### Choosing the biaxial strain in the (11-20) plane that gives BaSi2 (CdI2 type) a target Fermi velocity

In this exercise we ask at which biaxial strain in the (11-20) plane the Fermi velocity of BaSi2 (CdI2 type) reaches 5.934 ×10⁵ m/s, within 0.010 ×10⁵ m/s. We answer it with WC calculations in PySCF. Keep in mind that the geometries come from an earlier relaxation with r2SCAN. Keep in mind that results can be obtained for -1.5, -0.75, 0, +0.75 and +1.5 % only, so those are the settings we can check.

The first run, at 0 %, gives 6.043 ×10⁵ m/s. We are above the target and need a second point to find the direction. At +0.75 %, the result is 5.976 ×10⁵ m/s.

Drawing a straight line through the last two points, we expect the target near +1.22 %. We run the closest setting, +1.5 %, and get 5.905 ×10⁵ m/s. The target of 5.934 ×10⁵ m/s lies between the results for +0.75 % and +1.5 %, which are neighbours among the available settings, but neither result is within the tolerance. The closest is +1.5 %, with 5.905 ×10⁵ m/s. A straight line between the two results would reach the target at about +1.19 %.